This search looks for the strain along [110] under uniaxial stress at which the transverse strain of TaFeSb (half-Heusler) equals 0.765 %, to within 0.100 %. All runs are done with CHGNet 0.3.0 in the chgnet package. The search is limited to the settings -3, -1.5, +1.5 and +3 %, since runs are possible there and nowhere else.

At -3 %, the first value is 1.452 %.

The current result is too high, and a crystal that is stretched in one direction usually shrinks across it. The search therefore continues with -1.5 %, which gives 0.723 %.

That meets the target within the tolerance, so the search finishes with two runs.